A crystal with an elastic constant C33 of 603 GPa, within 10 GPa, was searched for among 11 crystals that contain phosphorus. To this end, the elastic constant C33 was computed with Quantum ESPRESSO 7.5, using PBE, for one candidate at a time. The volume per atom of each candidate, as known from earlier calculations, is listed in the following table.

\begin{tabular}{lr}
\hline
candidate & volume per atom (Å³) \\
\hline
B2PN (R3m) & 8.9 \\
AlP (wurtzite) & 20.9 \\
AlGa2As2P (P3m1) & 22.7 \\
BP (wurtzite) & 11.8 \\
AlIn2As2P (I-4m2) & 26.4 \\
ScAlP2 (P3m1) & 23.5 \\
Cs2Rb2PCl (R-3m) & 48.4 \\
CuSnPF (P4/mmm) & 17.9 \\
NbP (WC type) & 16.0 \\
Y2PN (P4/mmm) & 19.0 \\
GaP (wurtzite) & 20.8 \\
\hline
\end{tabular}

Earlier results for crystals that contain phosphorus show that those with a larger volume per atom mostly have a lower elastic constant C33. This trend was used to guide the choice of candidates.

The calculation for ScAlP2, chosen as the first candidate, yielded 104 GPa.

The result lay below the target. Accordingly, a candidate with a smaller volume per atom was selected, namely B2PN (8.9 Å³), which gave 597 GPa.

With this value, the crystal sought was found, and no further candidates were examined.